We want to find the thickness of a film with (110) faces at which Sc4AlN5 (I4/m) has a mean nearest-neighbour distance of 2.085 Å, to within 0.004 Å, using PBEsol calculations in Quantum ESPRESSO 7.5. Calculations are available only at the following settings: 4.9, 9.8, 14.7 and 19.6 Å.

A first calculation at 14.7 Å yields 2.107 Å.

Being above the target, this result calls for a second run to find the trend. At 9.8 Å we obtain 2.086 Å.

The result lies within the tolerance of the target value, so no further runs are needed.